**Matching a wanted effective hole mass among crystals of space group P-42m**

Can one of 8 crystals of space group P-42m reach an effective hole mass of 2.609 mₑ? A match within 0.060 mₑ counts. We test candidates one after another with LDA, run in CP2K 2026.2. The structures themselves were not relaxed here. That was done before, with PBEsol.

Earlier calculations supply one number per candidate: its band gap. The table gives these numbers.

```
candidate,band gap (eV)
Al2GaInN4,1.98
YAlGa2N4,1.51
YAl2GaN4,1.90
Sc6AlInN8,2.14
ScAlGa2N4,2.55
LaScAl4Bi2O12,2.33
Y6AlInN8,0.62
ScAl2GaN4,3.02
```

For crystals of space group P-42m, earlier results point one way. When the band gap is larger, the effective hole mass is mostly larger too. That helps decide which candidate to try. The first candidate is YAlGa2N4. Its effective hole mass comes out at 1.202 mₑ. To bring the value up, we need a larger band gap. ScAlGa2N4 has 2.55 eV and gives 1.585 mₑ. The result is below the target. We turn to a crystal with a larger band gap: ScAl2GaN4, at 3.02 eV. Its result is 2.633 mₑ. This is the crystal the search was looking for.